At which biaxial strain in the (0001) plane does the density of AlGaSbAs (P3m1) reach 4.602 g/cm³, within 0.010 g/cm³? Calculations with PBEsol in VASP answer this. Calculations are available only at -2, -1, 0, +1 and +2 %.

The first run, at +1 %, gives 4.669 g/cm³. +2 % comes next and gives 4.597 g/cm³. It was chosen because the value so far is too high and stretching a crystal usually lowers its density. The search therefore ends, since the result is within the tolerance.